**Finding the biaxial strain in the (100) plane that gives TiCu (P4/nmm) the wanted volume per atom**

The goal is to find the biaxial strain in the (100) plane at which the volume per atom for TiCu (P4/nmm) comes to 13.674 Å³, within 0.030 Å³. I ran PBEsol calculations in the unnamed plane-wave code at several settings. Only -2.4, -1.2, 0, +1.2 and +2.4 % are available as settings for the runs, so intermediate values can't be checked directly.

The first setting tried is 0 %, which gives 13.818 Å³.

The value so far is too high. Since stretching a crystal usually gives it more volume, the next setting to try is -1.2 %, which gave 13.683 Å³.

This one is inside the tolerance, which ends the search.